### Selecting a crystal from crystals that contain zirconium by its volume per atom

A volume per atom of 18.05 Å³, within 0.30 Å³, is the target. The 14 candidates are crystals that contain zirconium, and each is calculated individually with SevenNet-l3i5 in SevenNet 0.13.0.

The table below gives the known mean atomic mass for every candidate.

| candidate | structure | mean atomic mass (u) |
|---|---|---|
| SrZrTiPbO6 | Pm | 52.99 |
| CaZrNbPbO6 | F-43m | 52.74 |
| BaZr2PbO6 | P4/mmm | 62.30 |
| BaZrO3 | I4/mcm | 55.31 |
| La3LuZr4O14 | R-3m | 53.66 |
| Mg2ZrHfSi2 | P-3m1 | 62.42 |
| Zr6NiSn2 | P-62m | 93.72 |
| Sr2ZrRuO6 | P4/mmm | 46.35 |
| Zr2Ni | I4/mcm | 80.38 |
| Zr3HfNbN5 | Imm2 | 61.51 |
| Zr3C2N | I4/mmm | 51.95 |
| ScZrHf3AlN2 | P3m1 | 90.83 |
| ZrSiO4 | P4/mmm | 30.55 |
| Zr2HfC3 | I4/mmm | 66.16 |

Earlier results for crystals that contain zirconium show that those with a higher mean atomic mass mostly have a larger volume per atom. This guides the choice of candidates.

The first candidate, Zr2Ni, gives 18.53 Å³. The result is above the target. The next candidate, Mg2ZrHfSi2, has a lower mean atomic mass of 62.42 u and gives 18.19 Å³. The result meets the target of 18.05 Å³ within the tolerance. This crystal is the one sought, and the search ends after two runs.